### Locating the pressure that yields a desired lattice parameter a for RuPbBi2O6 (Pmm2)

We determine the pressure at which RuPbBi2O6 (Pmm2) attains a lattice parameter a of 3.84 Å to within 0.03 Å, using r2SCAN in VASP. The accessible settings are restricted to 0, 4, 8 and 12 GPa.

A first calculation at 0 GPa returns 3.98 Å. 4 GPa is chosen next because the value is too high and pressure usually shortens the lattice parameters. This run gives 3.92 Å. A straight line through the last two runs reaches the target at about 9.3 GPa. The nearest available setting, 8 GPa, gives 3.78 Å. The target of 3.84 Å is bracketed by the neighbouring settings 4 GPa and 8 GPa, and no setting lies in between. Of the two, 8 GPa comes closer with 3.78 Å, still outside the tolerance. Linear interpolation suggests about 6.3 GPa.

Below, the runs appear in the order in which they were made.

```json
[
  {"pressure (GPa)": 0, "a (Å)": 3.98},
  {"pressure (GPa)": 4, "a (Å)": 3.92},
  {"pressure (GPa)": 8, "a (Å)": 3.78}
]
```